Dependence of the mean nearest-neighbour distance of HgZnTe2 (P-4m2) on biaxial strain in the (001) plane

Calculations with PET-MAD-S 1.6 in UPET locate the biaxial strain in the (001) plane that brings the mean nearest-neighbour distance of HgZnTe2 (P-4m2) to 2.7119 Å, within 0.0006 Å. The runs are restricted to 0, +0.5, +1 and +1.5 %.

Run one, at 0 %, gives 2.7041 Å. With the current value too low, the search moves to +1 %, because stretching a crystal usually moves its atoms apart. This setting gives 2.7121 Å. This meets the target within the tolerance and concludes the search. The exact target of 2.7119 Å corresponds, by interpolation, to about +0.975 %.